Which biaxial strain in the (0001) plane gives MgZnSn2O6 (R3) a density of 5.848 g/cm³, within 0.010 g/cm³? Each run is a MACE-MPA-0 calculation in MACE 0.3.16. The available settings are -1.5, -0.75, 0, +0.75 and +1.5 %, and no runs can be made at other values.

The first run, at 0 %, gives 5.957 g/cm³. Current value: too high. It is known that stretching a crystal usually lowers its density. This points to +1.5 % as the next setting, and it gives 5.848 g/cm³. This meets the target within the tolerance, and no further runs are needed.